Our goal is a density of 2.937 g/cm³ for Al2FeF9 (P-3m1), within 0.006 g/cm³, and the setting we can change is the biaxial strain in the (0001) plane. We find it by running PET-OMat-S calculations in UPET 0.3.1. We cannot choose any setting we like here. The only ones we can run are -2, -1, 0, +1 and +2 %.

To start, we run the calculation at 0 %. It gives 2.994 g/cm³. The value so far is too high. We know that stretching a crystal usually lowers its density, so the next setting should lie on the side this points to. We try +1 %, which gives 2.966 g/cm³. The last two runs define a straight line, and that line reaches the target near +2.0 %. The closest setting on offer is +2 %. It gives 2.938 g/cm³. That result lies within the tolerance, and we can stop here. The search took three runs.